## Matching a target change in volume per atom across point defects in crystals that contain oxygen

Which of 10 point defects in crystals that contain oxygen has a change in volume per atom of 14.3 %, within 0.4 %? We calculate the change in volume per atom one candidate at a time with PBEsol in GPAW 26.7.0.

The following table gives the distance to the site's neighbours of the candidates, taken from earlier calculations.

```
candidate  crystal structure                      defect  mean distance to neighbours (Å)
Al3NO3                  R-3m  Ge-doped, cell of 28 atoms                           2.2655
CoPdO2                  R-3m                      25% Cu                           1.9314
SrTiO3      cubic perovskite                    14.3% In                           2.0888
CsCdAs3O6                 R3                     8.33% F                           1.8137
CdO              zinc blende  Al-doped, cell of 32 atoms                           1.8094
ScAlIn2O6                 R3  Ti-doped, cell of 40 atoms                           2.0224
SiGeO4                  Cmmm  Cl-doped, cell of 24 atoms                           2.3533
KLaTi2O6              P4/mmm  Cl-doped, cell of 40 atoms                           2.3079
ZnSiO3                   R32                    12.5% Al                           1.9246
CdSnO3                   R32  Al-doped, cell of 30 atoms                           2.0188
```

For point defects in crystals that contain oxygen, earlier results link a larger distance to the site's neighbours to a larger change in volume per atom in most cases, and we pick candidates accordingly. We begin with Ti-doped ScAlIn2O6 and obtain a change in volume per atom of -0.1 %. This is too low, so we move to a crystal with a larger distance to the site's neighbours: Cl-doped SiGeO4, with 2.3533 Å. It gives 14.5 %. This crystal meets the target of 14.3 %, so the search ends after two runs.